Screening crystals that contain iron by maximum atomic spin moment

For 13 crystals that contain iron, a maximum atomic spin moment of 3.99 μB is sought, within 0.05 μB. One candidate at a time is calculated, using r2SCAN+rVV10 in VASP. The mean nearest-neighbour distance of each candidate is known from earlier calculations. The values are listed below.

```
candidate         structure  mean nearest-neighbour distance (Å)
FeBiTe3    cubic perovskite                                 2.79
FeCl3                   R-3                                 2.38
NbFePb2O6            P4/mmm                                 2.12
La2FeBiO6               R-3                                 2.13
Sr2NbFeO6            P4/mmm                                 2.10
Y2Al3Fe                R-3m                                 2.86
FePd              CsCl type                                 2.62
Ga2Fe2Se5             P-3m1                                 2.45
FePS3                  C2/m                                 2.11
FeSe              rock salt                                 2.61
FeCl2                  R-3m                                 2.45
FeBr2             CdI2 type                                 2.60
FePd3            Cu3Au type                                 2.72
```

Earlier results for crystals that contain iron show that those with a larger mean nearest-neighbour distance mostly have a smaller maximum atomic spin moment. This is used to guide the choice. The first choice is FePS3, with a result of 3.42 μB. The result is too low. A smaller mean nearest-neighbour distance is therefore sought. Sr2NbFeO6 is chosen (2.10 Å), and it gives 4.01 μB. The target of 3.99 μB is met by this crystal. The search stops here.